## Finding the thickness of a film with (110) faces at which BeSnAs2 (I-42d) reaches a given minimum direct gap

Which thickness of a film with (110) faces gives BeSnAs2 (I-42d) a minimum direct gap of 0.833 eV, to within 0.020 eV? Calculations with RPBE in GPAW 26.7.0 are used to find out. The crystal structures were relaxed beforehand with r2SCAN. Consider only 4, 7.9, 11.9 and 15.8 Å, since runs at any other setting are not possible here.

Start with 7.9 Å. The result is 1.017 eV. Since the value is too high and one run does not fix the direction, a second point is taken at 11.9 Å. It gives 0.839 eV. The result is within the tolerance of the target value, so no further run is needed. The search took two runs.